**Searching among crystals that contain magnesium for a given formation energy**

This search runs through 12 crystals that contain magnesium to find a formation energy of -2.304 eV/atom, allowing 0.090 eV/atom. Calculations with r2SCAN+D4 in VASP 6.6.1 are done for one crystal at a time. Earlier calculations provide the following mean nearest-neighbour distance for the candidates.

| candidate | structure | mean nearest-neighbour distance (Å) |
|---|---|---|
| MgZn2Au3 | P-3m1 | 2.6803 |
| MgZn3Se4 | P3m1 | 2.4594 |
| Mg3Bi2S2Cl8 | C2/m | 2.5782 |
| MgZnO2 | P3m1 | 1.9661 |
| Mg4CdSe2S3 | R3m | 2.4781 |
| Sr2MgTeO6 | P4/mmm | 2.0519 |
| MgZn3Te4 | P3m1 | 2.6538 |
| Mg3ZnSi2 | Pn-3m | 2.6812 |
| MgZn7Si4 | P-43m | 2.5241 |
| MgZn2GaInO6 | Pm | 1.9606 |
| BaMg3O4 | Pm-3m | 2.3769 |
| MgZn3S4 | P3m1 | 2.3381 |

Earlier results for crystals that contain magnesium show that those with a larger mean nearest-neighbour distance mostly have a higher formation energy. This guides the choice. The calculation for MgZn3Te4, the first candidate, yields -0.663 eV/atom. Since the value is too high, the search moves to a smaller mean nearest-neighbour distance. MgZn3S4, with 2.3381 Å, gives -1.186 eV/atom. This is too high, so a crystal with a smaller mean nearest-neighbour distance is next: MgZnO2, with 1.9661 Å. It gives -2.335 eV/atom. The result matches the target of -2.304 eV/atom within the tolerance. This crystal is the one looked for.